## Tuning the volume per atom of PaIr3 (Cu3Au type) by biaxial strain in the (001) plane

At which biaxial strain in the (001) plane does PaIr3 (Cu3Au type) have a volume per atom of 16.213 Å³, within 0.040 Å³? This is determined with PBEsol calculations in the unnamed code. Calculations can be set up at -2.4, -1.2, 0, +1.2 and +2.4 % and at no other settings.

The first run, at 0 %, gives 16.454 Å³. Stretching a crystal usually gives it more volume. As the value is too high, -2.4 % is the next setting to try. It gives 16.016 Å³.

A straight line through the last two runs reaches the target near -1.3 %. The nearest available setting, -1.2 %, gives 16.234 Å³. That meets the target within the tolerance. The search stops here after three runs.